The target is a band gap of 2.421 eV (within 0.005 eV) for KInBrCl (P4mm). Calculations with PBEsol in FLEUR locate the required biaxial strain in the (100) plane. The accessible settings are limited to -1, 0, +1 and +2 %.

We start at 0 % and obtain 2.393 eV. Below target after one run, the search continues at +2 %, with a result of 2.450 eV. From a straight line through the two latest results, the target lies near +1.0 %. We use +1 %, the closest setting, and obtain 2.424 eV. The result agrees with the target of 2.421 eV within the tolerance, and the search is complete.